## Search over share of Be replaced by Mn for a given mean nearest-neighbour distance of BeSe (zinc blende)

Aim: find the share of Be replaced by Mn at which the mean nearest-neighbour distance of BeSe (zinc blende) reaches 2.250 Å, within 0.020 Å. Calculations with r2SCAN in VASP answer this. Only the settings 0, 25, 50, 75 and 100 % can be computed.

Run 1 is at 100 %. It gives 2.565 Å. Run 1 was at an end of the available range. The value was too high. The search continues on the one remaining side. Setting 50 % gives 2.342 Å. Drawing a straight line through the last two results points to about 29 %. The next run is at 25 %, the nearest possible. It gives 2.298 Å. The value moved toward the target but did not reach it. So the run at 0 % goes further. It gives 2.238 Å. At 0 %, the result is 2.238 Å. The target is met after four runs.